The question is which of 12 tin-doped crystals that contain silicon has a substitution energy of 1.476 eV, within 0.070 eV. The substitution energy is calculated with PET-OMat-S in UPET, for one candidate at a time.

Earlier calculations give the distance to the site's neighbours for every candidate. They are listed below.

```
candidate    crystal structure                                                             defect  mean distance to neighbours (Å)
ZnCu2SiTe4               I-42m                                         Sn-doped, cell of 32 atoms                           2.8060
Ca5Si3                  I4/mcm                                         Sn-doped, cell of 32 atoms                           3.3532
Si3Ge3As2P4                  –                                  Sn-doped, sheet, cell of 36 atoms                           2.6845
NaAlSi                    Cmme  Sn-doped, −1% biaxial strain in the (110) plane, cell of 24 atoms                           2.7941
Pt3SiGe                   Cmcm                                         Sn-doped, cell of 30 atoms                           2.6974
Y5Si3                 P6_3/mcm                                         Sn-doped, cell of 32 atoms                           3.2653
Hf5Si3                P6_3/mcm                                         Sn-doped, cell of 48 atoms                           2.9802
Si2GeN4                     Pm                                         Sn-doped, cell of 28 atoms                           2.0012
AlMoSi                  P3_212                                         Sn-doped, cell of 27 atoms                           2.7621
NiSi                     P2_13                                         Sn-doped, cell of 32 atoms                           2.5843
ZrCuSiAs                P4/nmm                                         Sn-doped, cell of 32 atoms                           2.7331
Si7Ge3                     R3m                                         Sn-doped, cell of 30 atoms                           2.5707
```

The choice is guided by earlier results. For tin-doped crystals that contain silicon, those with a larger distance to the site's neighbours mostly show a lower substitution energy.

Sn-doped ZnCu2SiTe4 is the first candidate. Its substitution energy is -0.271 eV. The result is too low. The next candidate is Sn-doped NiSi, with a smaller distance to the site's neighbours of 2.5843 Å. It gives 1.451 eV. This crystal is the one sought. The search took two runs.